### Finding the biaxial strain in the (001) plane at which Mg2As2O7 (C2/m) reaches a target density

To find the biaxial strain in the (001) plane that gives Mg2As2O7 (C2/m) a density of 3.814 g/cm³ (within 0.008 g/cm³), I ran a series of SevenNet-0 calculations in SevenNet. The set of settings is fixed at -2, -1, 0, +1 and +2 %, and runs outside that set are not possible.

I started at -2 %, which gives 3.891 g/cm³.
Here it helps to recall that stretching a crystal usually lowers its density. The value is currently too high, so the next run uses 0 % and gives 3.809 g/cm³.
That counts as a match for the target, and the search is finished after two runs.